We seek the biaxial strain in the (001) plane at which AlInB2Sb4 (Cm) has a mean nearest-neighbour distance of 2.3645 Å, to within 0.0020 Å. The answer comes from PET-OMAD-S calculations run in UPET. No settings other than -3, -2, -1 and 0 % can be run.

A first run at 0 % gives 2.3969 Å. So far the value is too high. The relevant fact is that stretching a crystal usually moves its atoms apart. Accordingly, -2 % is tried next. Its result is 2.3753 Å. A linear estimate from the last two results points to about -3.0 %. The closest setting that can be used is -3 %. It yields 2.3652 Å. With this value the target is reached within the tolerance. The search is complete.